Which of 14 crystals of four elements has an elastic constant C11 of 107 GPa, within 10 GPa? To find out, the elastic constant C11 is calculated with PBEsol in CP2K 2026.2 for one candidate at a time. The following table gives the formation energy for each candidate. All values come from earlier calculations.

| candidate | formation energy (eV/atom) |
|---|---|
| Ba2NbGaO6 (P4/mmm) | −2.72 |
| Ca6SiBiN2 (Fm-3m) | −0.89 |
| LiMgAuPd (F-43m) | −0.50 |
| SnPbSeS (R3m) | −0.52 |
| SrAlGeH (P3m1) | −0.53 |
| HfAlTlBi2 (P-4m2) | 0.15 |
| GeSnTeSe (P4/mmm) | −0.20 |
| SrAlSnH (P3m1) | −0.45 |
| SrAlSiH (P3m1) | −0.46 |
| CdGeSbN (P3m1) | 0.28 |
| Sr2TiPbO6 (P4/mmm) | −2.38 |
| BaPd2SbP (P4mm) | −0.66 |
| CsKIBr (P4mm) | −1.74 |
| Ba2ZrNbO6 (Fm-3m) | −3.16 |

To guide the choice, we rely on earlier results for crystals of four elements: in these, a higher formation energy is mostly found together with a lower elastic constant C11.

We begin with BaPd2SbP, whose elastic constant C11 comes out at 130 GPa. Too high. Following the rule of thumb, we move to a higher formation energy and calculate SrAlSnH (−0.45 eV/atom), which gives 111 GPa. This crystal therefore meets the target of 107 GPa within the tolerance, and the search ends after two runs.